The biaxial strain in the (10-10) plane is sought at which Mg (hcp) has a volume per atom of 22.62 Å³, with a tolerance of 0.08 Å³. Calculations with r2SCAN in VASP 6.6.1 decide the question. The set of permitted settings is restricted to -1.5, 0, +1.5 and +3 %.

A first calculation at 0 % returns 22.40 Å³. Present result: too low. Relevant relation: stretching a crystal usually gives it more volume. Next setting: +1.5 %. Result at +1.5 %: 22.82 Å³. Settings 0 % and +1.5 % are adjacent, and the target 22.62 Å³ falls between their results. Neither lies within the tolerance. Closest setting: +1.5 %, with 22.82 Å³. Estimated setting for the target, by linear interpolation: about +0.8 %.